Screening films with (100) faces for ionisation energy

Which of 12 films with (100) faces has an ionisation energy of 5.440 eV, within 0.100 eV? Candidates are calculated one after another with WC in SIESTA. Structural relaxation preceded these calculations and was done with PBE. Earlier calculations give the band gap of each candidate, as listed below.

```
candidate	crystal structure	film	band gap (eV)
GaIn4Bi5(100)	I-4m2	4.8 Å	0.6
SiGeO4(100)	Cmmm	6.1 Å	2.9
LaClO(100)	P4/nmm	6.2 Å	3.9
AlCuH4(100)	Cmmm	5.9 Å	0.6
Al2O3(100)	C2/m	11.6 Å	4.2
ZrHfO4(100)	P2_1	15.3 Å	3.4
Ga4InAs5(100)	Imm2	6.2 Å	0.4
Ga5Sb4As(100)	Imm2	6.5 Å	0.2
Sr2TiSnO6(100)	I4/m	8.5 Å	2.3
HfO2(100)	P4_2/nmc	10.8 Å	3.7
In5As2P3(100)	I-4m2	8.6 Å	1.1
PdSeS(100)	Pca2_1	5.8 Å	0.7
```

In earlier results for films with (100) faces, crystals whose band gap is larger mostly had a higher ionisation energy. The search follows this rule within the family. The first candidate is SiGeO4(100), with an ionisation energy of 8.175 eV. With the result too high, Ga5Sb4As(100) is chosen for its smaller band gap of 0.2 eV. It returns 4.636 eV. On a straight line through the previous two results, the target falls at a band gap of about 0.8 eV. Next is PdSeS(100) (0.7 eV), giving 5.434 eV. With this result, the crystal sought has been found, and the search stops after three runs.